Which of 12 crystals that contain copper has a formation energy of -0.8389 eV/atom, within 0.0900 eV/atom? We calculate formation energy for one candidate at a time, at the PBEsol level with SIESTA 5.4.2.

Known values of mean atomic mass for all candidates are given in the following table.

| candidate | structure | mean atomic mass (u) |
|---|---|---|
| CuPd3 | Pmmm | 95.70 |
| CoCuAg2 | P2/m | 84.55 |
| AlCuRu | Imma | 63.87 |
| CuAu5Sn6 | C2/m | 146.72 |
| CoCu2SnTe4 | C2 | 101.89 |
| Ta2FeCuO7 | C2 | 53.93 |
| Cu4I3Br | P-43m | 89.35 |
| Co2Cu3AgSn2 | Amm2 | 81.72 |
| ScAlCdCu | F-43m | 61.97 |
| GaCuTeS | Aem2 | 73.23 |
| LaNb2CuO7 | I-4m2 | 45.48 |
| VCuSeO | Pmm2 | 52.36 |

Earlier results for crystals that contain copper indicate that those with a higher mean atomic mass mostly have a higher formation energy, which is used to guide the search.

1. For CuAu5Sn6, the first candidate, the calculated formation energy is -0.0948 eV/atom.
2. A lower mean atomic mass is needed, and CuPd3 (95.70 u) is calculated next, returning -0.0400 eV/atom.
3. For CuPd3, the value departs from the target despite the guidance from mean atomic mass. Other factors evidently matter, and the search goes on. Since the value is too high, AlCuRu is tried next, having a lower mean atomic mass of 63.87 u. It yields -0.0712 eV/atom.
4. Next is VCuSeO, whose mean atomic mass of 52.36 u is lower. Its result is -0.8789 eV/atom.

At -0.8789 eV/atom, the value for VCuSeO satisfies the target.